Target: a density of 5.9 g/cm³, within 0.4 g/cm³, among 13 crystals of space group P3. Each candidate is calculated separately with r2SCAN in VASP.

The candidates, with their mean atomic mass, which is known already:

```
candidate      mean atomic mass (u)
Ca3Ag3AsP2                    64.52
HfSi2CO8                      31.22
Ta3W3C2N                     125.82
ZrSi3O8                       25.29
La6Ag2SiGeS14                 66.61
TiSi3O8                       21.68
Al5GaAsPN4                    30.55
Si3SnO8                       27.58
Si2GeSnSe8                    73.27
Si3GeO8                       23.74
Ta2VN3                        75.81
V2WN3                         54.62
AlGaIn4N6                     53.34
```

Among crystals of space group P3, a higher mean atomic mass has mostly gone with a higher density in earlier results, so the search uses that as a guide.

Ta2VN3 goes first and comes out at 11.7 g/cm³. That's too high, so next is a crystal with a lower mean atomic mass: HfSi2CO8, at 31.22 u. It gives 3.5 g/cm³. The last two results, joined by a straight line, point to a mean atomic mass of about 44.27 u. Among the candidates left, AlGaIn4N6 is nearest, with 53.34 u, and gives 6.4 g/cm³. Nothing found after three runs. The goal was 5.9 g/cm³, and the results point to a mean atomic mass somewhere between 31.22 u and 53.34 u. No candidate left to try sits in that range. The nearest value came from AlGaIn4N6, with 6.4 g/cm³.